We search 10 films that contain nickel for a surface energy of 1.114 J/m². The tolerance is 0.060 J/m². Candidates are calculated one after the other with MACE-MPA-0 in MACE. The mean nearest-neighbour distance of the candidates, from earlier calculations, is listed below.

```
candidate,crystal structure,film,mean nearest-neighbour distance (Å)
NbAl5Ni2(100),I4/mmm,7.9 Å,2.474
TlNi2Se2(101),I4/mmm,3.7 Å,2.480
NiPdSiGe(100),Pmn2_1,5.0 Å,2.350
Al6Ni(11-20),R-3m,4.2 Å,2.653
ZnAl2Ni(100),P2_1/m,6.2 Å,2.476
NiSb2(010),Pnnm,15.9 Å,2.543
InNi3(0001),P6_3/mmc,8.3 Å,2.541
AlNi(110),CsCl type,8.2 Å,2.461
Fe4Ni3(110),C2/m,7.9 Å,2.387
Ti2Ni2SiGe(100),Pmn2_1,5.6 Å,2.390
```

This trend holds for films that contain nickel in earlier results: a larger mean nearest-neighbour distance mostly means a lower surface energy. It guides the next choice.

A first calculation, for InNi3(0001), gives 1.534 J/m². Since the value is too high, we try Al6Ni(11-20). Its mean nearest-neighbour distance of 2.653 Å is larger. The result is 1.090 J/m². This crystal is the one sought, and the search stops.